We search 10 crystals of two elements for a formation energy of -0.9002 eV/atom, with a tolerance of 0.0500 eV/atom, calculating one candidate at a time with LDA in SIESTA. The table below lists the mean nearest-neighbour distance of every candidate, taken from earlier calculations.

| candidate | structure | mean nearest-neighbour distance (Å) |
|---|---|---|
| Ge9Pb | Imm2 | 2.483 |
| Zr3S | P6_322 | 2.439 |
| Al2Cu | antifluorite | 2.465 |
| SO3 | R-3c | 1.683 |
| PbS | NiAs type | 2.953 |
| HfO2 | I4_1/amd | 2.035 |
| NbBi | I4_1md | 2.853 |
| Cu3Sn | P-6m2 | 2.521 |
| AgMo | WC type | 2.724 |
| ZnS | NiAs type | 2.508 |

In earlier results for crystals of two elements, crystals with a larger mean nearest-neighbour distance have usually had a higher formation energy. The search makes use of this trend.

For ZnS, the first candidate, the calculated formation energy is -0.6686 eV/atom. This is too high, so the next candidate should have a smaller mean nearest-neighbour distance: Zr3S, with 2.439 Å. It gives -0.9249 eV/atom. That is within the tolerance, so the search ends here after two runs.